For GaAlAs2 (P-4m2), we searched for the share of As replaced by P that brings the lattice parameter a to 3.9685 Å, allowing a deviation of 0.0030 Å, using GFN1-xTB as implemented in tblite. Runs are available at 0, 25, 50, 75 and 100 % and at no other settings.

Our first calculation was done at 25 %. It yields 3.9983 Å. This is too high, and a single run does not tell us which way to go, so we made a second run at 75 %. It gives 3.9687 Å. This is close enough to 3.9685 Å to satisfy the tolerance, and the search stops at this point.